This search asks at which share of Si replaced by C Si3Ge5 (P-43m) reaches a longitudinal speed of sound of 5.90 km/s, within 0.04 km/s. UPET with PET-OMat-S supplies the values. The available runs use 0, 33.3, 66.7 and 100 %, and nothing lies in between.

A first run at 33.3 % returns 5.77 km/s. We need a second point, because the value is too low and one run does not show the way. At 100 % we get 6.58 km/s.

The runs at 33.3 % and 100 % enclose the target. A run at 66.7 %, in between, yields 5.91 km/s. This meets the target of 5.90 km/s within the tolerance, after three runs in total.